At which biaxial strain in the (0001) plane does the density of SnSe2 (CdI2 type) equal 6.26 g/cm³, within 0.02 g/cm³? The question is answered by SevenNet-0+D3(BJ) calculations in SevenNet 0.13.0. The admissible settings for a run are limited to -3, -1.5, 0, +1.5 and +3 %.

Starting at −1.5 %, the calculation gives 6.23 g/cm³.

At this stage the result was too low. It is known that stretching a crystal usually lowers its density. Accordingly, the search moved to −3 %, where the calculated value was 6.31 g/cm³. The target value, 6.26 g/cm³, falls between the results for −3 % and −1.5 %, which are neighbouring settings. Neither result lies within the tolerance, and the search therefore found no suitable setting. The setting −1.5 % comes closest, with 6.23 g/cm³, and a linear estimate places the target near −2.1 %.